# Cs2CdPbBr6 (P4/mmm): finding the share of Br replaced by Cl that gives the wanted mean nearest-neighbour distance

Aim: find the share of Br replaced by Cl at which Cs2CdPbBr6 (P4/mmm) has a mean nearest-neighbour distance of 2.963 Å, within 0.007 Å. The runs use PBEsol in VASP 6.6.1. Runs can only be done at 0, 16.7, 50, 83.3 and 100 %. Nothing in between is available.

The first run, at 83.3 %, gives 2.888 Å.

As the value is too low and a single run gives no direction, the next run is at 50 %. It comes out at 2.926 Å.

The last two runs, joined by a straight line, point to roughly 18 %. Running at 16.7 %, the nearest available, gives 2.968 Å.

Inside the tolerance, so no further runs are needed. Three runs in all.